At what thickness of a film with (10-10) faces does LiBr (wurtzite) reach an electron affinity of 1.64 eV, to within 0.01 eV? To find out, we run HSE06 calculations in Quantum ESPRESSO at several settings. Structure relaxation was done in an earlier step, using PBEsol. The set of settings that can be run is fixed to 3.6, 7.2, 10.7 and 14.3 Å.

To begin, we calculate at 10.7 Å. The result is 1.84 eV.

That is too high, and one run does not tell us which way to go, so we try 3.6 Å next. It gives 1.64 eV. This is within the tolerance of the target, so the search stops here.